This study seeks the biaxial strain in the (001) plane that brings the volume per atom of BaCrO2 (P4/mmm) to 15.392 Å³, within 0.020 Å³, by means of PBE calculations with VASP. Calculations could be carried out only at -3, -2, -1 and 0 %.

At -3 %, the first result is 15.258 Å³. The value obtained so far is too low. Since stretching a crystal usually gives it more volume, the next run used -1 %, which gave 15.547 Å³.

The straight line through the preceding two runs meets the target at roughly -2.1 %. At the nearest available setting, -2 %, the result is 15.400 Å³. With this result inside the tolerance, the search is complete after three runs in total.

The table below lists each of the runs discussed, in the order of execution.

| strain (%) | volume per atom (Å³) |
|---|---|
| -3 | 15.258 |
| -1 | 15.547 |
| -2 | 15.400 |